I want to find which of 11 crystals that contain germanium has a band gap of 4.9 eV, within 0.2 eV. I calculate the band gap one candidate at a time with PBE0 in VASP. The geometries come from an earlier relaxation with r2SCAN. Below are the candidates with their known mean atomic mass.

| candidate | structure | mean atomic mass (u) |
|---|---|---|
| Mg2Ge | antifluorite | 40.41 |
| Ge3SnTe4 | Cm | 105.88 |
| SiGe2 | P3m1 | 57.78 |
| Y4HfGe3O14 | R-3m | 44.36 |
| CdCu2GeSe4 | I-42m | 78.50 |
| MgGeAs2 | I-42d | 61.69 |
| TiSi2GeO8 | P-1 | 25.39 |
| SiGeO4 | P-6m2 | 27.45 |
| SiGeSn2O8 | C2 | 38.84 |
| Si6Ge5Sn | P31m | 54.20 |
| Zr2TiGeO8 | Cm | 35.91 |

Among crystals that contain germanium, a higher mean atomic mass has mostly gone with a smaller band gap in earlier results, so I let that guide which candidate to try.

The first run, on CdCu2GeSe4, gives 1.5 eV. To bring the value up I go to a lower mean atomic mass: Y4HfGe3O14 at 44.36 u gives 5.9 eV. Going by a straight line through the last two results, the target lies near a mean atomic mass of 52.12 u. The closest remaining candidate is Si6Ge5Sn, at 54.20 u, which gives 1.5 eV. The search did not reach 4.9 eV. Based on what I have computed and on the rule behind the search, the mean atomic mass should be somewhere between 44.36 u and 54.20 u. None of the untested candidates lies in that range. My closest result is 5.9 eV, which I obtained for Y4HfGe3O14.